The aim is to find, among 12 crystals that contain aluminium, one with a Drude plasma energy of 6.231 eV within 0.200 eV. Candidates are calculated one at a time with LDA in VASP. The table below lists the Fermi velocity for each candidate, taken from earlier calculations.

| candidate | structure | mean Fermi velocity (×10⁵ m/s) |
|---|---|---|
| AlPd | CsCl type | 9.98 |
| AlCuPt | P3m1 | 7.09 |
| TiAl2Ni | P4/mmm | 3.83 |
| LuAl3 | Cu3Au type | 8.12 |
| LiAl3 | Cu3Au type | 11.54 |
| Li2AlPd | F-43m | 8.58 |
| TiAl2Ag | P3m1 | 2.44 |
| AlNiCu | P3m1 | 5.07 |
| Li2AlAg | F-43m | 10.06 |
| AlRu | CsCl type | 5.73 |
| Al2Ni | P-3m1 | 6.19 |
| TiAl | CsCl type | 2.68 |

The choice is guided by earlier results for crystals that contain aluminium: in these, a higher Fermi velocity mostly accompanies a higher Drude plasma energy.

Starting with AlRu, the result is 7.994 eV.

This is too high, so a crystal with a lower Fermi velocity is taken next: TiAl, whose Fermi velocity is 2.68 ×10⁵ m/s. It gives 4.305 eV.

The last two results, joined by a straight line, point to a Fermi velocity near 4.27 ×10⁵ m/s. The closest remaining candidate, TiAl2Ni (3.83 ×10⁵ m/s), gives 4.387 eV.

The result falls short of the target, so the search turns to a higher Fermi velocity. With AlNiCu, whose Fermi velocity is 5.07 ×10⁵ m/s, the value is 6.055 eV.

This crystal fulfils the requirement. No further candidates are examined.